**Which strain along [0001] under uniaxial stress gives Si3Ge3N8 (R-3m) the transverse strain I want**

Goal: a transverse strain of 0.17 % for Si3Ge3N8 (R-3m), within 0.03 %, by adjusting the strain along [0001] under uniaxial stress. Calculations: PBEsol, VASP 6.6.1. The only settings available for runs are -2.4, -1.2, +1.2 and +2.4 %.

First run: +1.2 %, result -0.13 %.

The result so far is too low. Since a crystal that is stretched in one direction usually shrinks across it, I moved to -1.2 %, which gives 0.15 %. This lies within the tolerance, which ends the search after two runs.